Task: find the pressure at which the lattice parameter c of CuAg2Sn (P3m1) reaches 26.4994 Å, within 0.0200 Å. Each run calculates the lattice parameter c with MACE-MPA-0 in MACE. Calculations can be run at 0, 2, 4, 6 and 8 GPa and at no other settings.

Run 1 at 0 GPa: 26.8318 Å. With the value too high, the search moves toward 4 GPa because pressure usually shortens the lattice parameters. That run gives 26.5487 Å. The last step moved toward the target without reaching it. At 6 GPa, further on, the result is 26.4360 Å. Neither of the neighbouring settings 4 GPa and 6 GPa gives a result within the tolerance, although 26.4994 Å lies between their results. The nearer result is that of 4 GPa, 26.5487 Å. The target would be reached at about 4.9 GPa on a straight line between them.

The complete list of runs, in chronological order, is as follows.

```
pressure (GPa)    c (Å)
0               26.8318
4               26.5487
6               26.4360
```